Matching a wanted Debye temperature among crystals that contain nitrogen

The search covers 14 crystals that contain nitrogen, looking for one with a Debye temperature of 254.51 K, within 20.00 K. Each candidate is calculated separately with PET-MAD-S 1.6 in UPET 0.3.1.

What is known in advance is the mean atomic mass of each candidate, given in the following table.

```json
[
  {"candidate": "ScGaN2 (P3m1)", "mean atomic mass (u)": 35.67},
  {"candidate": "CaScGaN2 (R3m)", "mean atomic mass (u)": 36.55},
  {"candidate": "ScInN2 (C2/m)", "mean atomic mass (u)": 46.95},
  {"candidate": "YSc4N5 (C2/m)", "mean atomic mass (u)": 33.88},
  {"candidate": "Ta6CN5 (P2/m)", "mean atomic mass (u)": 97.31},
  {"candidate": "NaAsNF (R3m)", "mean atomic mass (u)": 32.73},
  {"candidate": "TiPN3 (Amm2)", "mean atomic mass (u)": 24.17},
  {"candidate": "Sc2GaN3 (P3m1)", "mean atomic mass (u)": 33.61},
  {"candidate": "Al2InN3 (Immm)", "mean atomic mass (u)": 35.13},
  {"candidate": "GaIn3As2N2 (Pmm2)", "mean atomic mass (u)": 74.01},
  {"candidate": "Y2Sc2Al3N7 (R-3m)", "mean atomic mass (u)": 31.91},
  {"candidate": "AlIn2Sb2N (I-4m2)", "mean atomic mass (u)": 85.69},
  {"candidate": "V6CN5 (P2/m)", "mean atomic mass (u)": 32.31},
  {"candidate": "Zr2VCN2 (P3m1)", "mean atomic mass (u)": 45.57}
]
```

Among crystals that contain nitrogen, a higher mean atomic mass has mostly gone with a lower Debye temperature in earlier results, and the search uses this to pick candidates.

The first candidate is GaIn3As2N2, with a Debye temperature of 303.40 K. That is too high, so the next candidate should have a higher mean atomic mass: AlIn2Sb2N, at 85.69 u. It gives 240.60 K. This crystal meets the target, and the search stops here.